Choosing the biaxial strain in its plane that gives Pt3Te2Se2S2 (single layer) its target minimum direct gap

Problem: at which biaxial strain in its plane does the minimum direct gap of Pt3Te2Se2S2 (single layer) reach 0.783 eV, to within 0.010 eV? This is answered by calculations with optB86b-vdW in VASP. All structures were first relaxed using r2SCAN. Only -1, 0, +1 and +2 % may be used as settings for the runs.

At 0 % the result is 0.869 eV. Too high, but the direction cannot be judged from one point. A second run at +2 % gives 0.992 eV. A linear estimate from the last two runs puts the target near -1.4 %. We take the closest setting, -1 %, and obtain 0.790 eV. The result agrees with the target of 0.783 eV within the tolerance, so no further runs are needed.